Among 11 crystals of two elements, one is sought whose cohesive energy lies within 0.060 eV/atom of 2.044 eV/atom. The cohesive energy is obtained candidate by candidate from Hartree-Fock calculations in VASP 6.6.1. All structures used here had first been relaxed with HSE06.

For all candidates the mean atomic mass is available in advance:

```
candidate         mean atomic mass (u)
SiGe (wurtzite)                   50.4
SrO2 (I4/mmm)                     39.9
BP (wurtzite)                     20.9
MgSe (rock salt)                  51.6
Cu3P (ReO3 type)                  55.4
InI (Cmcm)                       120.9
MgTe (wurtzite)                   76.0
MgS (wurtzite)                    28.2
BAs (wurtzite)                    42.9
MgTe (rock salt)                  76.0
ZnS (wurtzite)                    48.7
```

In earlier results for crystals of two elements, those with a higher mean atomic mass have mostly shown a lower cohesive energy. The search makes use of this. SrO2 is taken first. Its cohesive energy is 2.421 eV/atom. The value lies above the target, so Cu3P, whose mean atomic mass of 55.4 u is higher, is calculated next, giving 1.407 eV/atom. Linear estimation from the last two results points to a mean atomic mass near 45.7 u. BAs, whose mean atomic mass is 42.9 u, is the closest left, and it gives 2.763 eV/atom. A straight line through the last two results puts the target at a mean atomic mass of about 49.5 u. Of the candidates left, ZnS comes nearest (48.7 u), and it gives 2.043 eV/atom. The result falls within the tolerance of the target, so this is the crystal being sought.